Crystals of space group I-42d: selection by volume per atom

Among 12 crystals of space group I-42d, one is sought whose volume per atom lies within 0.7 Å³ of 25.5 Å³. The volume per atom is obtained candidate by candidate from PET-MAD-S 1.6 calculations in UPET.

Each candidate's mean atomic mass, known beforehand, is given in the table below.

| candidate | mean atomic mass (u) |
|---|---|
| TlAgS2 | 94 |
| CdSnAs2 | 95 |
| CdSnP2 | 73 |
| CuSiP2 | 38 |
| Sn3Pb | 141 |
| GaAuSe2 | 106 |
| NaGaS2 | 39 |
| CdSnBi2 | 162 |
| AgBSe2 | 69 |
| CdSnSb2 | 119 |
| NaBO2 | 16 |
| YCuTe2 | 102 |

Among crystals of space group I-42d, a higher mean atomic mass has mostly gone with a larger volume per atom in earlier results, and the choice is guided by this. The search begins with YCuTe2, which gives 33.1 Å³. The result exceeds the target. The next candidate is therefore AgBSe2, whose mean atomic mass is lower at 69 u, and it yields 19.1 Å³. The straight line through the two most recent results meets the target at a mean atomic mass of about 84 u. Nearest of the rest is TlAgS2, at 94 u, with a result of 25.7 Å³. With the target of 25.5 Å³ met within the tolerance, the search ends here, after three runs, with this crystal.